Which of the crystals that contain sulfur meets a target minimum direct gap

Calculations with PBE in FLEUR MaX-R8.1 search 13 crystals that contain sulfur for a minimum direct gap of 4.34 eV, within 0.10 eV, one candidate at a time. All calculations start from structures that PBEsol had already relaxed.

For every candidate, the mean atomic mass is available beforehand and appears in the table below.

```
candidate     structure  mean atomic mass (u)
CsLaS2             R-3m                  84.0
Li2S       antifluorite                  15.3
Ge3TeSeS           P3m1                  76.1
Mg3Se2S           I-4m2                  43.8
Cd2HgSeS2          P3m1                  94.8
MgTiBi2S6            R3                  68.2
CdPb2SeS2          P3m1                 111.7
FeSeS            Pmn2_1                  55.6
CdZnS2              R3m                  60.5
Zn4SeS3           P-43m                  54.6
FeTeS            Pmn2_1                  71.8
CaS           rock salt                  36.1
AlAgS2             P3m1                  49.7
```

Earlier results indicate that, within crystals that contain sulfur, the minimum direct gap is mostly smaller where the mean atomic mass is higher. This trend guides the selection.

The first candidate is Ge3TeSeS, and its minimum direct gap is 0.37 eV.

That is too low, so the next candidate has a lower mean atomic mass: Li2S, at 15.3 u. It gives 4.38 eV.

This matches the target of 4.34 eV, and the search stops after two runs.